### V2O5 (I4/mmm) with the pressure varied to match a required density

We wanted to find the pressure at which the density of V2O5 (I4/mmm) came to 2.87 g/cm³, within 0.02 g/cm³, and answered this with SevenNet-0 calculations in SevenNet. Runs could be carried out only at 0, 4, 8, 12 and 16 GPa, so the search was restricted to these settings.

A first run was made at 0 GPa. It gave 2.70 g/cm³. At this stage the value was too low. It is known that pressure raises the density. The search therefore continued with 4 GPa, and the result was 2.79 g/cm³. Treating the last two results as lying on a straight line gave an estimate of about 7.6 GPa, so the next run was made at 8 GPa, yielding 2.88 g/cm³. The value was within the tolerance of the target, which ended the search.